To find the pressure at which Sb2Te3 (R-3m) has a minimum optical phonon frequency of 68.08 cm⁻¹ (within 0.80 cm⁻¹), I did a series of PBE+D3(BJ) runs with VASP 6.6.1. The calculations can only be run at 0, 2, 4 and 8 GPa.

At 0 GPa, the starting point, the result was 52.01 cm⁻¹. The opening run took the setting at one limit of the range and fell short. Every remaining candidate therefore lay on one side, and 2 GPa came next, giving 57.19 cm⁻¹.

A linear estimate from the last two points puts the target at roughly 6.2 GPa, so the next run was at 8 GPa, the closest available setting, giving 67.93 cm⁻¹. That falls within the tolerance, so no further runs were needed.